Which of 8 crystals that contain indium has a formation energy of −1.419 eV/atom, to within 0.050 eV/atom? The formation energy is calculated for one candidate after another with r2SCAN+D3(BJ)-ATM in the unnamed plane-wave code.

Each candidate's mean nearest-neighbour distance, taken from earlier calculations, appears in the following table.

```
candidate     structure  mean nearest-neighbour distance (Å)
GaIn3Sb2AsP          Pm                               2.5568
Al2Ga2InN5         Imm2                               1.9413
GaInTe2           P-6m2                               2.6822
In8Ge2Sb4SeS       Amm2                               2.6800
In5As4P             I-4                               2.5945
GaInGe2Te6         P312                               2.6138
GaInCu2O4          C2/m                               1.8927
Y2ScInN4           C2/m                               2.3289
```

Guiding the choice is a rule from earlier results for crystals that contain indium: a larger mean nearest-neighbour distance mostly comes with a higher formation energy.

For the first candidate, In8Ge2Sb4SeS, the formation energy comes out at −0.252 eV/atom.

Since the result is too high, GaInCu2O4 is chosen next for its smaller mean nearest-neighbour distance of 1.8927 Å, and it gives −1.400 eV/atom.

That matches −1.419 eV/atom closely enough, so the search stops after two runs.